Target: a volume per atom of 15.20 Å³ for ReW (Cmmm), within 0.03 Å³. Calculations with PBEsol in VASP 6.6.1 search over biaxial strain in the (100) plane. Only the settings -2, -1, 0, +1 and +2 % are available for runs.

The first run, at -1 %, gives 15.05 Å³. So far the result is too low, and stretching a crystal usually gives it more volume. The search therefore moves to 0 %: 15.18 Å³. The result lies within tolerance, and the search is complete after two runs.